Using r2SCAN in VASP, the biaxial strain in the (001) plane is varied until the minimum direct gap of Sc2GeTe2Se2 (I-4m2) lies within 0.007 eV of 0.888 eV. Only the settings -2, -1, 0, +1 and +2 % were available for the runs.

Starting at -1 %, the calculation gives 0.794 eV. The result lies below the target. To find out which way to move, the next run is made at 0 %, which gives 0.830 eV. According to a straight line through the two latest runs, the target should be met near +1.6 %. The nearest setting, +2 %, gives 0.890 eV. That result lies close enough to 0.888 eV, so no further run is needed.